Among 11 crystals that contain tantalum, we seek one with a formation energy of −0.383 eV/atom within 0.060 eV/atom. The calculations use PBEsol as implemented in VASP 6.6.1, one candidate at a time.

The table below lists the known mean atomic mass of each candidate.

| candidate | structure | mean atomic mass (u) |
|---|---|---|
| TaCo2Ru | P4/mmm | 99.97 |
| Ta6GaPt | Pm-3 | 168.81 |
| TaMnFe4 | P-6m2 | 76.54 |
| ZrTaN2 | P4/mmm | 75.05 |
| Ta2W2CN3 | Cm | 97.95 |
| Zr2TiTaSi4 | Pm | 65.45 |
| Ta2NbWC4 | R3m | 85.84 |
| TaRuBi | half-Heusler | 163.67 |
| Ta2CuO6 | P4_2/mnm | 57.94 |
| Li2TaNbN2Cl2 | P3m1 | 48.33 |
| HfTaAl4C5 | R3m | 47.95 |

Previous results on crystals that contain tantalum indicate that the formation energy is mostly higher where the mean atomic mass is higher. The search relies on this trend.

Our first candidate, Ta2CuO6, yields −2.357 eV/atom. The result is too low. We therefore pick a crystal with a higher mean atomic mass: Ta6GaPt, at 168.81 u. It gives −0.269 eV/atom. The last two results define a straight line. It meets the target at a mean atomic mass of roughly 162.76 u. We take TaRuBi (163.67 u), the nearest candidate left, and obtain 0.014 eV/atom. TaRuBi does not follow the trend. Its result moves away from the target, so the mean atomic mass is not the sole guide. The search goes on. Since the value is above the target, we try Ta2W2CN3, with a lower mean atomic mass of 97.95 u. This gives −0.379 eV/atom. This lies within the tolerance, so this crystal is the one looked for.